## Selecting one of the crystals that contain aluminium by minimum direct gap

Using VASP with SCAN, the minimum direct gap is calculated for candidates from 10 crystals that contain aluminium, one at a time, until one reaches 5.2 eV within 0.2 eV.

The candidates and their volume per atom, as obtained in earlier calculations, are tabulated below.

```
candidate  structure  volume per atom (Å³)
AlInSbAs        Pmm2                 28.47
LaAlO3          R-3c                 10.84
GaAl3N4         R-3m                  8.48
Al2BN3          P3m1                  8.94
AlGa2As2P       P3m1                 21.88
Al3GaSb4       P-4m2                 29.22
AlAs            Pa-3                 21.03
YAl2N3          P3m1                 12.73
Al3SbAs2        P3m1                 24.91
KAlSiO4         P6_3                 14.29
```

For crystals that contain aluminium, previous results indicate that the minimum direct gap is mostly smaller where the volume per atom is larger, and the search makes use of this.

Starting with AlInSbAs gives a minimum direct gap of 0.4 eV.

With the value below the target, a candidate with a smaller volume per atom is needed, and Al2BN3 (8.94 Å³) gives 5.0 eV.

At 5.0 eV, Al2BN3 satisfies the target of 5.2 eV, so the search is complete after two runs.